Determination of the biaxial strain in the (100) plane at which NbInPb2O6 (Amm2) attains a target band gap

The question addressed was at which biaxial strain in the (100) plane the band gap of NbInPb2O6 (Amm2) attains 4.026 eV, within 0.010 eV. It was answered by HSE06 calculations performed with VASP. The calculations were based on structures relaxed in advance with PBE. For this search, computations are limited to the settings -2, -1, 0, +1 and +2 %.

The first run, at 0 %, gave 3.948 eV. The first value lies below the target. To establish which way to proceed, a second run was carried out at +2 %. The result was 3.800 eV.

A straight line through the last two runs reaches the target at about -1.1 %. The nearest available setting, -1 %, was used next and gave 4.021 eV. The tolerance is met, and the search is concluded with three runs in total.